The aim is to find, among 14 crystals of space group Cmcm, one with a formation energy of −0.5710 eV/atom to within 0.1000 eV/atom. Each candidate is calculated in turn with r2SCAN in VASP 6.6.1. Known values of the mean nearest-neighbour distance, from earlier calculations, are as follows:

| candidate | mean nearest-neighbour distance (Å) |
|---|---|
| CdSO4 | 1.6065 |
| InI | 3.2219 |
| SrPb | 3.2910 |
| Li2TeO4 | 1.8730 |
| SrHfO3 | 2.1799 |
| VHO2 | 1.6135 |
| LaCoPb2 | 2.7515 |
| ZrAl | 2.7638 |
| Hf3Co2Si3 | 2.4310 |
| CaIrO3 | 2.0791 |
| Ge3Pb | 2.5191 |
| CrSbO4 | 1.9033 |
| Ca2AuN | 2.5215 |
| Y3TaO7 | 2.0880 |

Earlier results for crystals of space group Cmcm show that those with a larger mean nearest-neighbour distance mostly have a higher formation energy. This guides the choice of candidates.

The first candidate is SrHfO3, and its formation energy comes out as −3.7463 eV/atom. The result falls short of the target. We move to a larger mean nearest-neighbour distance and take InI (3.2219 Å), which yields −0.6593 eV/atom. The result is close enough to −0.5710 eV/atom, and this crystal completes the search.